Our question concerns LaAlO3 (R-3c): what pressure brings its volume per atom to 10.631 Å³, give or take 0.020 Å³? To find out, we run PBEsol calculations in Quantum ESPRESSO. Only 0, 2, 4 and 8 GPa are available as settings for the runs, and any answer must be chosen from among them.

Our first run is at 0 GPa, and it comes out at 10.829 Å³. Our current result is too high, and we know that pressure lowers the volume per atom. This tells us which side of the range to search, and the next run, with 2 GPa, gives 10.722 Å³. A linear estimate from the last two runs puts the target at roughly 3.7 GPa. The nearest setting available is 4 GPa, which gives 10.620 Å³. That is close enough to the target of 10.631 Å³, and the search stops after three runs.